For BaTiO3 (R3m), the biaxial strain in the (0001) plane is sought at which a band gap of 2.326 eV is obtained, with a tolerance of 0.007 eV. All runs were carried out with PBE in PySCF 2.15.1. The geometries were not relaxed in these calculations but had been optimized earlier with r2SCAN. Only the settings 0, +0.5, +1 and +1.5 % could be sampled in the runs.

The first calculation, at 0 %, gives 2.268 eV. With the first run placed at the extreme setting and its value too low, all remaining candidates lay on one side. Of these, +0.5 % was calculated next and yielded 2.313 eV. The target has not yet been reached in the direction taken, and the search is continued at +1 %, where 2.348 eV is obtained. Between the neighbouring settings +0.5 % and +1 %, the calculated values enclose the target of 2.326 eV, yet neither is close enough to it. Of the two, +0.5 % is closer, giving 2.313 eV. The target is estimated by linear interpolation to be reached near +0.69 %.